At what biaxial strain in the (001) plane does the maximum atomic spin moment of AlCoRu (Cmcm) reach 1.577 μB, within 0.006 μB? Calculations with PBEsol in VASP 6.6.1 answer this. Calculations can be run at 0, +1, +2 and +3 % and at no other settings.

The search starts at 0 %. The result there is 1.494 μB. An extreme setting was tried first. The value it gave was too low. Only one direction is left open. With +1 %, the value is 1.535 μB. A straight line through the last two runs reaches the target at about +2.0 %. The nearest available setting is +2 %. It gives 1.577 μB. That is within the allowed distance from 1.577 μB. The search is complete.